## The effective hole mass of Ta2O5 (Pmmn) as a function of biaxial strain in the (100) plane: locating the target

For Ta2O5 (Pmmn), we are looking for the biaxial strain in the (100) plane that gives an effective hole mass of 2.272 mₑ within 0.008 mₑ. Each run is a PBE calculation in VASP 6.6.1. Runs are only possible at -2.25, -1.5, -0.75 and 0 %.

We started at −2.25 % and got 2.101 mₑ.

A value that is too low from the very end of the range narrows things down to one side. Our next run therefore used −0.75 %, and it returned 2.198 mₑ.

A straight line through the last two runs reaches the target at about +0.39 %. The nearest setting we can use is 0 %, which gives 2.268 mₑ.

With that inside the tolerance, we can stop. The search used three runs altogether.